This section describes how I searched for the biaxial strain in the (001) plane at which the band gap of BaSrTi2O6 (P4mm) equals 1.847 eV within 0.005 eV, with calculations at the PBE level in Quantum ESPRESSO 7.5. Only -1.6, -0.8, 0, +0.8 and +1.6 % can be used as settings.

I started at -1.6 %, which gives 1.901 eV. First run: an extreme setting, and the value is too high. There is nothing further out in that direction, so the search moves the other way. -0.8 % gives 1.872 eV.

A straight line through the last two runs reaches the target at about -0.11 %. The nearest available setting is 0 %, which gives 1.846 eV. This falls within the tolerance, which ends the search after three runs.